At which pressure does LaV2AgO6 (P4/mmm) have a mean nearest-neighbour distance of 2.0507 Å, to within 0.0010 Å? We address this with PBE calculations in VASP. Only the settings 0, 2, 4 and 8 GPa were available for the runs.

A first calculation at 0 GPa returns 2.0650 Å. The result so far is too high. It is known that pressure usually brings the atoms closer together. The next run therefore uses 4 GPa. It gives 2.0511 Å. This value meets the target of 2.0507 Å within the tolerance. The search is complete.